Among 11 crystals of three elements, the aim is to find a crystal with a band gap of 5.730 eV, within 0.200 eV. Each candidate is calculated in turn, using revPBE in ABINIT. The structures used here were relaxed beforehand with PBEsol, a separate method from the one used for the properties. Already known for every candidate, the mean atomic mass is given in the following table.

```
candidate         mean atomic mass (u)
In2AsN (P-4m2)                      80
TiTaAl2 (Pmmm)                      71
GaAlN2 (P3m1)                       31
NaIO3 (P2_13)                       40
Al2SiO5 (C2/c)                      20
Mg2OsH6 (Fm-3m)                     27
NaBrO3 (P2_13)                      30
NaClO3 (P2_13)                      21
V6HgGe (Pm-3)                       72
MgZnO2 (P-6m2)                      30
MgAl2S4 (spinel)                    30
```

Earlier results for crystals of three elements indicate that a higher mean atomic mass mostly goes with a smaller band gap, and the workflow uses this to choose among the candidates.

For V6HgGe, the first crystal calculated, the band gap is 0.000 eV.

Since the result lies below the target, a crystal with a lower mean atomic mass is taken next: Al2SiO5, at 20 u, which gives 5.903 eV.

With this value the crystal meets the requirement, and no further candidates need to be calculated.